Target: density of Y2Sc2Ga2InN7 (Imm2) at 5.95 g/cm³ ± 0.01 g/cm³. Variable: biaxial strain in the (010) plane. Method MACE-MPA-0, program MACE 0.3.16. Runs are available only at -1, 0, +1 and +2 %.

Start at 0 %. Result: 6.02 g/cm³.

Value so far is too high. Since stretching a crystal usually lowers its density, the next setting is +1 %, which gives 5.95 g/cm³. That meets the tolerance. No further runs needed.